The aim was to identify, among 13 crystals of space group P2, a crystal whose band gap is 3.49 eV to within 0.20 eV, with each candidate calculated in turn by PBE in VASP. The crystal structures used in these calculations had previously been relaxed at the PBEsol level. For every candidate, the mean atomic mass was available beforehand and is given below.

| candidate | mean atomic mass (u) |
|---|---|
| ZnCdMo2O8 | 41.5 |
| Mn2Fe2Ni7Pt5 | 100.5 |
| CdCuW2O8 | 56.0 |
| GeCO4 | 24.8 |
| YScTaNbO8 | 44.6 |
| TiSi3Sn2O12 | 31.2 |
| SiCO4 | 17.3 |
| SnCO4 | 32.5 |
| ZnCdW2O8 | 56.1 |
| WMoSi4 | 65.4 |
| TiSiO4 | 23.3 |
| HfSiO4 | 45.1 |
| MgZrTa2O8 | 50.5 |

Earlier results for crystals of space group P2 show that those with a higher mean atomic mass mostly have a smaller band gap. This guides the choice among the candidates.

1. For the first candidate, TiSiO4, the calculation gives 4.03 eV.
2. The value lies above the target, and the next candidate, TiSi3Sn2O12, has a higher mean atomic mass of 31.2 u. It yields 3.45 eV.

Since this lies within the tolerance, this crystal is the one that was looked for, and two runs were needed in all.